# Choosing the biaxial strain in the (110) plane that gives Li2Fe2AsP (P4mm) a target density

At which biaxial strain in the (110) plane does Li2Fe2AsP (P4mm) reach a density of 4.568 g/cm³, within 0.020 g/cm³? This is answered with MACE-MPA-0 calculations in MACE 0.3.16. Only the settings 0, +1, +2 and +3 % are available for calculation.

A first calculation at 0 % gives 4.604 g/cm³. The last result was too high. The relevant physical fact is that stretching a crystal usually lowers its density. Accordingly, +2 % was chosen next. This run gave 4.453 g/cm³. The target is bracketed by the runs at 0 % and +2 %. The run at +1 % yields 4.529 g/cm³. The settings 0 % and +1 % are neighbours among those available. The target of 4.568 g/cm³ lies between their results. Neither result is within the tolerance. The closer one comes from 0 %, with 4.604 g/cm³. A straight line between the two results reaches the target at about +0.5 %.

All runs described above are collected in the following table in chronological order.

\begin{tabular}{lr}
\hline
strain (\%) & density (g/cm³) \\
\hline
0 & 4.604 \\
2 & 4.453 \\
1 & 4.529 \\
\hline
\end{tabular}